A target maximum gap near the Fermi level among indium-doped crystals

One at a time, 12 indium-doped crystals are calculated with r2SCAN in VASP until one shows a maximum gap near the Fermi level of 1.645 eV, within 0.100 eV.

Listed below is the change in volume per atom of each candidate, taken from earlier calculations.

| candidate | crystal structure | defect | change in volume (%) |
|---|---|---|---|
| TlPbI3 | Cmcm | In-doped, cell of 30 atoms | -1.24 |
| Si2Ge3SnN8 | Pm | In-doped, cell of 28 atoms | 3.30 |
| SnPb4Te5 | R-3m | In-doped, cell of 30 atoms | -0.97 |
| Zn2SiO4 | I-42d | In-doped, cell of 28 atoms | 5.04 |
| ZnSiO3 | R-3 | In-doped, cell of 40 atoms | 3.80 |
| ZnCdHgTe3 | P3m1 | In-doped, cell of 24 atoms | 1.40 |
| MgTe | wurtzite | In-doped, cell of 36 atoms | 1.25 |
| Zn2SeS | P-4m2 | In-doped, cell of 32 atoms | 2.85 |
| Si5GeN8 | Pm | In-doped, cell of 28 atoms | 4.87 |
| RbCdF3 | cubic perovskite | In-doped, cell of 35 atoms | 0.77 |
| SiC3 | P3m1 | In-doped, cell of 36 atoms | 3.08 |
| NaSnN | P6_3mc | In-doped, cell of 24 atoms | 0.83 |

The choice is guided by earlier results for indium-doped crystals: in these, a larger change in volume per atom mostly comes with a larger maximum gap near the Fermi level. To begin with, In-doped ZnCdHgTe3 is calculated and yields 0.353 eV. Too low a result calls for a larger change in volume per atom, and In-doped Si2Ge3SnN8, with 3.30 %, gives 2.174 eV. Taking a straight line through the last two results, a change in volume per atom of about 2.75 % should meet the target. This makes In-doped Zn2SeS, at 2.85 %, the next choice, and it gives 1.734 eV. Since this is within the tolerance of the target value, this crystal is the one that was looked for, found after three runs.